## Choosing the pressure for a target volume per atom in Ga3AlAs4 (P-43m)

The task is to find the pressure at which the volume per atom of Ga3AlAs4 (P-43m) reaches 21.748 Å³, within 0.080 Å³. We answer this with rSCAN calculations in VASP 6.6.1. You can pick from 0, 2, 4 and 6 GPa, and no other settings are possible for the runs.

Starting at 0 GPa, we obtain 22.882 Å³. The result so far is too high. Since pressure lowers the volume per atom, the next run uses 2 GPa, which gives 22.260 Å³. A straight line through the last two runs reaches the target at about 3.6 GPa. The nearest setting available is 4 GPa, which gives 21.745 Å³. The result lies within the tolerance, which completes the search.